Calculations with PET-OMat-S in UPET seek the share of Te replaced by S at which the volume per atom of PdTe2 (Pa-3) equals 24.94 Å³, within 0.30 Å³. Runs can be made at 0, 12.5, 62.5, 87.5 and 100 % only.

The search starts at 87.5 %. This gives 18.63 Å³. The value is too low. With only one run, the direction is unclear. A run at 12.5 % gives 24.22 Å³. By a linear estimate, the target lies at about 3 %. The run is made at 0 %, the nearest possible setting. It yields 24.94 Å³. The value is within the tolerance of the target, so the search stopped.